**Tuning the maximum zone-centre phonon frequency without LO shift of MoP (WC type) by biaxial strain in the (0001) plane**

To establish the biaxial strain in the (0001) plane at which the maximum zone-centre phonon frequency without LO shift of MoP (WC type) equaled 392.6 cm⁻¹ to within 2.0 cm⁻¹, a series of PET-OMat-S calculations was run in UPET 0.3.1. Only the settings -1.2, 0, +1.2 and +2.4 % were available for the calculations.

The first run, at -1.2 %, gave 405.4 cm⁻¹. With the first result too high at an end of the available range, all remaining candidates lay on a single side. 0 % was tried next and gave 401.8 cm⁻¹. Drawing a straight line through the last two points gave an estimate of about +3.1 %. The nearest available setting was +2.4 %, which gave 388.1 cm⁻¹. A linear estimate based on the last two runs gave about +1.6 %, and the next calculation was made at the nearest setting, +1.2 %. It gave 395.8 cm⁻¹. Between +1.2 % and +2.4 %, two adjacent settings, the result crossed the target of 392.6 cm⁻¹ without either value falling within the tolerance. The nearest result, 395.8 cm⁻¹, was obtained with +1.2 %. By linear interpolation, the target corresponded to about +1.7 %.